## Finding the strain along [0001] under uniaxial stress at which Na4HgP2 (R-3m) reaches the wanted uniaxial stress

The question here is at which strain along [0001] under uniaxial stress the uniaxial stress of Na4HgP2 (R-3m) reaches 1.049 GPa, within 0.100 GPa. I answered it with PET-OMat-S+D3(BJ) calculations in UPET 0.3.1. I should say that runs are possible at -1.5, -0.75, +0.75 and +1.5 % and at nothing in between.

The first setting tried was -1.5 %, and it gave -1.026 GPa. The value so far is too low. Since more stretching needs more tensile stress, the next setting belongs on the side that corrects this, so I tried -0.75 %, which gives -0.504 GPa. The linear estimate from the two latest runs is about +1.48 %. At +1.5 %, the nearest setting available, the result was 1.010 GPa. That meets the target within the tolerance, so there was no need to go further. In all, the search used three runs.